We calculate the mean nearest-neighbour distance of MgZnO2 (Cmmm) with r2SCAN in the unnamed plane-wave code at several values of the biaxial strain in the (001) plane until it equals 1.9486 Å within 0.0007 Å. Only the settings -1.6, -0.8, 0, +0.8 and +1.6 % are available for runs.

At 0 %: 1.9453 Å. Value too low. Since stretching a crystal usually moves its atoms apart, next: +1.6 %, giving 1.9527 Å. The last two runs, joined by a straight line, point to about +0.71 %. At +0.8 %, the closest available, the result is 1.9488 Å. The result is close enough to 1.9486 Å, so the search is complete after three runs.